Calculations with HISS in the unnamed plane-wave code are made, one candidate after another, to find which of 9 crystals that contain gallium reaches a band gap of 0.75 eV within 0.09 eV. Structural relaxation preceded these calculations and was carried out with r2SCAN. As a guide, the table below gives the mean atomic mass, which is known for every candidate:

```
candidate        mean atomic mass (u)
Ga4SbAs3 (Cm)                    78.2
Ga2AsP (Cm)                      61.3
GaAs (wurtzite)                  72.3
Ga7In (I4/mmm)                   75.4
Ga3In5 (Fmmm)                    97.9
GaIn (Cmmm)                      92.3
GaSb (wurtzite)                  95.7
Ga2SbAs (Cm)                     84.0
ScZnGaO4 (R3m)                   34.9
```

For crystals that contain gallium, previous results indicate that the band gap is mostly smaller where the mean atomic mass is higher. The choice of the next candidate is based on this trend.

For GaIn, the first candidate, the calculation yields 0.00 eV. As the result falls short of the target, the next candidate should have a lower mean atomic mass. Ga2SbAs, with 84.0 u, gives 0.75 eV. This value agrees with the target of 0.75 eV within the tolerance, so this crystal is the one sought.